# Determination of the biaxial strain in the (0001) plane yielding a specified in-plane stress for ZnPbI4 (P3m1)

Calculations with PBE+D3(BJ) in GPAW 26.7.0 were used to find the biaxial strain in the (0001) plane at which ZnPbI4 (P3m1) attains an in-plane stress of 0.6 GPa, within 0.1 GPa. Only the values -2.4, -1.2, +1.2 and +2.4 % can be sampled in the calculations.

The calculation at -2.4 %, the first of the series, gave -1.2 GPa.

The result up to this point was too low. This, together with the fact that more stretching needs more tensile stress, led to -1.2 % being calculated next, and -0.6 GPa was obtained.

By a linear estimate, the target is reached at about +1.2 %. The run at the nearest setting, +1.2 %, yielded 0.5 GPa.

This lies within the tolerance, and the search was ended after three runs.